The aim here is to find the pressure that gives Mo2SiGe3 (Pm) a lattice parameter a of 6.19 Å, within 0.01 Å. I ran the calculations with PBEsol in GPAW 26.7.0. The available settings are 0, 5, 10 and 15 GPa. No runs are possible between or beyond these values.

The search began at 15 GPa, with a result of 6.10 Å. At this point the result was too low. It is known that pressure usually shortens the lattice parameters, and that told me which side to search on. The next setting was 5 GPa, with a result of 6.20 Å. Since this lies within the tolerance, no further runs were needed. The search took two runs in total. Between the runs, an interpolation puts the exact value of 6.19 Å at about 6.00 GPa.